Tuning the minimum direct gap of Zn2SeS (P-4m2) through the biaxial strain in the (001) plane

Using PBE+D3(BJ) in VASP 6.6.1, we seek the biaxial strain in the (001) plane for which the minimum direct gap of Zn2SeS (P-4m2) comes to 1.46 eV, allowing a tolerance of 0.01 eV. Because the runs could be performed only at 0, +1.5, +3 and +4.5 %, the search for the wanted value is restricted to these settings.

A first calculation at 0 % gives 1.63 eV.

With the first run at a limit of the range and its value too high, the search could move in one direction only. It turned next to +3 %, and the result was 1.46 eV. The result falls within the tolerance, which ends the search after two runs.